Among 13 crystals that contain nitrogen, the search looks for a maximum zone-centre phonon frequency without LO shift of 744.46 cm⁻¹, within 8.00 cm⁻¹. Each candidate is calculated in turn with PET-MAD-S 1.6 in UPET. Known mean nearest-neighbour distance of the candidates, from earlier calculations, is listed below.

| candidate | structure | mean nearest-neighbour distance (Å) |
|---|---|---|
| W4MoN5 | P-6m2 | 2.173 |
| AlAsPN | Pmm2 | 2.087 |
| TiN | NiAs type | 2.148 |
| Zr4HfCN4 | R3m | 2.281 |
| AlGa3In4SbN7 | Pm | 2.036 |
| ZrTiNb2N4 | I-4m2 | 2.185 |
| Zr2NbRuN4 | Cmmm | 2.222 |
| Nb4Ru2CN | P-3m1 | 2.323 |
| TaMo2CN2 | P-6m2 | 2.200 |
| Ti2NbMoN4 | P2/m | 2.123 |
| SrHgN | P4_2/mmc | 2.357 |
| AlGa3In2N6 | P31m | 1.950 |
| Sc7InN8 | Cmmm | 2.228 |

Guide for crystals that contain nitrogen, from earlier results: a larger mean nearest-neighbour distance mostly comes with a lower maximum zone-centre phonon frequency without LO shift. The first candidate is Sc7InN8. Its maximum zone-centre phonon frequency without LO shift comes out at 633.38 cm⁻¹. Below the target. A smaller mean nearest-neighbour distance is tried with AlAsPN (2.087 Å), which gives 711.42 cm⁻¹. A straight line through the last two results puts the target at a mean nearest-neighbour distance of about 2.027 Å. Of those left, AlGa3In4SbN7 comes nearest (2.036 Å) and gives 705.18 cm⁻¹. Against the rule of thumb, AlGa3In4SbN7 moved the result away from the target, so mean nearest-neighbour distance alone does not decide. The search continues. To bring the value up, AlGa3In2N6 follows, whose mean nearest-neighbour distance of 1.950 Å is smaller. Result: 740.60 cm⁻¹. AlGa3In2N6 meets the target with 740.60 cm⁻¹, after four runs.